Let us find the strain along [111] under uniaxial stress at which C (diamond) reaches a uniaxial stress of 14.874 GPa, to within 3.000 GPa. We try settings one at a time, calculating each with CP2K 2026.2 at the rev-vdW-DF2 level. For this exercise, a calculation can be done at -2.4, -1.2, +1.2 and +2.4 %, but not in between or beyond these values.

Our first try is at -1.2 %, and it comes out at -14.495 GPa. The current value is too low, and more stretching needs more tensile stress. Both together point to +2.4 % as the next setting. Running it gives 25.802 GPa. Drawing a straight line through the last two points, we expect the target near +1.4 %. We run the closest setting, +1.2 %, and get 13.436 GPa. This is within the tolerance, so the search ends here.